We want a crystal with a formation energy of -1.8138 eV/atom, within 0.0900 eV/atom, from a list of 11 crystals that contain magnesium. Method: MACE-MPA-0, program: MACE, one candidate per run.

For a start, here is the mean nearest-neighbour distance of each candidate from earlier calculations.

| candidate | mean nearest-neighbour distance (Å) |
|---|---|
| MgReN2 (P6_3/mmc) | 2.14 |
| Mg9Zn2CdO12 (C2/m) | 2.11 |
| Mg4TeO7 (F-43m) | 1.94 |
| MgCdSeS (P3m1) | 2.57 |
| MgFeTe2 (P-4m2) | 2.69 |
| MgCdGe2As4 (P222_1) | 2.52 |
| Mg2Ge (I4/mcm) | 2.84 |
| Mg2ZnO3 (C2/c) | 2.12 |
| MgBe3Ge4P8 (C2) | 2.23 |
| MgAg6O4 (P6_3mc) | 2.19 |
| K2MgSiO4 (F-43m) | 2.11 |

Earlier results for crystals that contain magnesium show that those with a larger mean nearest-neighbour distance mostly have a higher formation energy, which helps pick the next candidate. First candidate: K2MgSiO4, with a formation energy of -2.5015 eV/atom. That falls short. Trying a larger mean nearest-neighbour distance with MgBe3Ge4P8 (2.23 Å) gives -0.2482 eV/atom. The linear estimate points to a mean nearest-neighbour distance of about 2.15 Å. Closest among the rest is MgReN2, with 2.14 Å. Result: -0.3553 eV/atom. Since the value exceeds the target, the next candidate is Mg2ZnO3, whose mean nearest-neighbour distance is smaller at 2.12 Å. Its result is -2.3739 eV/atom. Wrapping up the search here. None of the candidates we haven't tried has a mean nearest-neighbour distance between 2.12 Å and 2.14 Å, which is where the results so far and the guiding rule say the wanted crystal should be. Mg2ZnO3 came closest with -2.3739 eV/atom.